The question addressed is at which share of Zn replaced by Cd the lattice parameter a of Zn2SeS (R3m) reaches 7.1374 Å, within 0.0200 Å. This is answered by Stillinger-Weber calculations in LAMMPS. The runs are limited to 0, 25, 50 and 75 %, and no other settings can be calculated.

A first run was made at 25 %, giving 6.9033 Å. The result is too low. Since one run does not show which way to go, a second run was made at 0 %, giving 6.7810 Å. The linear estimate based on the last two runs is about 73 %. Since 75 % is the nearest available setting, it was chosen, giving 7.1414 Å. The value is accepted, since it falls within the tolerance of the target. The search ends after three runs.

A summary of all runs is given below, arranged in the order of their execution.

```json
[
  {"share replaced (%)": 25, "a (Å)": 6.9033},
  {"share replaced (%)": 0, "a (Å)": 6.7810},
  {"share replaced (%)": 75, "a (Å)": 7.1414}
]
```